I have 10 crystals that contain germanium to choose from, and I want one with an effective electron mass of 0.29 mₑ within 0.03 mₑ. I compute the effective electron mass for one candidate at a time, with PBE in CP2K 2026.2. I start from earlier calculations, which give the band gap for every candidate:

<table>
<tr><th>candidate</th><th>structure</th><th>band gap (eV)</th></tr>
<tr><td>GeSnO4</td><td>P2_1/m</td><td>0.75</td></tr>
<tr><td>Ge3SnF8</td><td>C2</td><td>3.80</td></tr>
<tr><td>CdSiGeSnO7</td><td>P1</td><td>1.92</td></tr>
<tr><td>HfGe5N8</td><td>I-4</td><td>1.15</td></tr>
<tr><td>SiGe2SnO8</td><td>P3</td><td>2.67</td></tr>
<tr><td>HfSiGePbO8</td><td>P2</td><td>1.13</td></tr>
<tr><td>Sc2HfGeO7</td><td>Cmc2_1</td><td>1.70</td></tr>
<tr><td>GeSiO3</td><td>Amm2</td><td>2.75</td></tr>
<tr><td>Li4SiGeTe6</td><td>Cm</td><td>0.76</td></tr>
<tr><td>Sr2Si2GeO8</td><td>P4bm</td><td>3.31</td></tr>
</table>

I used a trend from earlier results for crystals that contain germanium. Those with a larger band gap mostly also have a larger effective electron mass.

First I calculated Sr2Si2GeO8, and the effective electron mass is 0.43 mₑ. The value is above the target. I therefore chose GeSiO3, with its smaller band gap of 2.75 eV, and got 0.57 mₑ. Against the rule of thumb, GeSiO3 took the result further from the target. The band gap is clearly not the only factor, and the search goes on. Since the result is too high, I moved to CdSiGeSnO7, whose band gap is smaller at 1.92 eV. The result is 0.28 mₑ. With this result, I have found the crystal I was looking for, after three runs.